Screening of crystals that contain iridium for a target density

Of 11 crystals that contain iridium, one is sought whose density comes to 5.280 g/cm³, within 0.300 g/cm³. Each candidate is calculated in turn with PET-MAD-S 1.6 in UPET 0.3.1.

The mean atomic mass of the candidates, known in advance, is listed below.

```
candidate          mean atomic mass (u)
ScIrSb (P-62m)                      120
IrSi (Pnma)                         110
PtIrSiGe (Pmn2_1)                   122
Au3PtIr2 (P4mm)                     195
LaIrGe3 (I4mm)                      110
IrMo (Pmma)                         144
IrO2 (I4_1/amd)                      75
IrCS4 (P2_1/c)                       55
CoIrGe (P6_3/mmc)                   108
Ta5NbPtIr (Pmm2)                    173
NaYCu5Ir5 (Cmm2)                    116
```

Earlier results for crystals that contain iridium show that those with a higher mean atomic mass mostly have a higher density. This guides the choice among the candidates. The first candidate is LaIrGe3, with a density of 9.172 g/cm³. The result is too high. A crystal with a lower mean atomic mass follows, IrO2 at 75 u, and gives 10.275 g/cm³. The result for IrO2 moved away from the target, against the rule of thumb, so the mean atomic mass is not all that counts. Since the value lies above the target, IrCS4 is chosen next for its lower mean atomic mass of 55 u. It yields 5.085 g/cm³. This is the crystal that was looked for, and the search stops here.